To find which of 11 crystals of space group P4/mmm came to a maximum zone-centre phonon frequency without LO shift of 603 cm⁻¹, within 20 cm⁻¹, candidates were calculated singly in SIESTA 5.4.2 with WC. Earlier calculations had given the mean nearest-neighbour distance for each candidate, listed in the table below.

```json
[
  {"candidate": "ZnNi", "mean nearest-neighbour distance (Å)": 2.4746},
  {"candidate": "Cs2AuBiBr6", "mean nearest-neighbour distance (Å)": 3.0007},
  {"candidate": "NaAgO", "mean nearest-neighbour distance (Å)": 2.1637},
  {"candidate": "SrCaPCl", "mean nearest-neighbour distance (Å)": 2.8581},
  {"candidate": "Sr2NbPbO6", "mean nearest-neighbour distance (Å)": 2.2144},
  {"candidate": "VTeF2", "mean nearest-neighbour distance (Å)": 2.0924},
  {"candidate": "Pb2SeS", "mean nearest-neighbour distance (Å)": 3.0249},
  {"candidate": "InAgO", "mean nearest-neighbour distance (Å)": 2.2942},
  {"candidate": "Cd3BN3", "mean nearest-neighbour distance (Å)": 1.9038},
  {"candidate": "Al2CoCu", "mean nearest-neighbour distance (Å)": 2.4874},
  {"candidate": "ZrNiSi2", "mean nearest-neighbour distance (Å)": 2.6970}
]
```

In earlier results for crystals of space group P4/mmm, those with a larger mean nearest-neighbour distance tended to have a lower maximum zone-centre phonon frequency without LO shift. Candidates were chosen with this in mind.

1. The search began with InAgO, which gave 337 cm⁻¹.
2. A candidate with a smaller mean nearest-neighbour distance was needed because the result was too low. VTeF2, with 2.0924 Å, gave 604 cm⁻¹.

As this crystal met the target of 603 cm⁻¹, it was taken as the result of the search.